### CsCdI2Cl (Pmmm): matching a target minimum direct gap by varying the biaxial strain in the (010) plane

We searched for the biaxial strain in the (010) plane that gave CsCdI2Cl (Pmmm) a minimum direct gap of 1.68 eV, within 0.01 eV. The calculations used PBE in VASP 6.6.1. The answer had to come from runs at -1, -0.5, 0, +0.5 and +1 %. Those were the only settings allowed.

A first run at 0 % came out at 1.74 eV.

The value lay above the target. One run could not tell us which way to move. At -1 %, we got 1.69 eV. This was within the tolerance. The search stopped.